In this example we wanted to know at which pressure the lattice parameter c of CoIrGe (P6_3/mmc) reached 5.326 Å, within 0.004 Å. We answered this with PBEsol calculations in VASP 6.6.1. We could only run calculations at 0, 3, 6 and 12 GPa, so we limited the search to these settings.

We began with a run at 0 GPa, which gave 5.367 Å.

At this point the value was too high. We knew that pressure usually shortens the lattice parameters, so we chose 6 GPa as the next setting, on the side that this pointed to. It gave 5.324 Å.

This was within the tolerance, so the search stopped here.

Interpolating between the runs, we estimated that exactly 5.326 Å would be reached at about 5.72 GPa.